ZnTe (wurtzite): pressure required for a target band gap

Aim: find the pressure at which ZnTe (wurtzite) has a band gap of 1.52 eV, within 0.02 eV. Calculations with PBEsol in VASP 6.6.1. Available settings for the runs: 0, 1.5, 3 and 4.5 GPa. No other values can be run.

Run 1, at 1.5 GPa, gives 1.40 eV. Result too low, direction unknown from one point. Run at 4.5 GPa gives 1.61 eV. The last two runs, joined by a straight line, put the target near 3.2 GPa. At 3 GPa, the nearest setting, the result is 1.52 eV. The target was 1.52 eV, and this result is within tolerance. Done.